The question here: at what share of Ga replaced by Sc does the band gap of Ga3PO7 (R3m) reach 4.1 eV, within 0.1 eV? We answer it with LDA calculations in VASP 6.6.1. Only the settings 0, 33.3, 66.7 and 100 % can actually be computed here.

Our first calculation is at 66.7 %, and it gives 4.5 eV. Too high so far. A second run at 100 %, to learn the direction, gives 4.7 eV.

A linear estimate from the last two points puts the target near 0 %, so we run at 0 %, the closest setting, and get 3.6 eV. A straight line through the last two runs reaches the target at about 45 %. The nearest available setting is 33.3 %, and it gives 4.1 eV. That is within the tolerance, so the search ends here after four runs.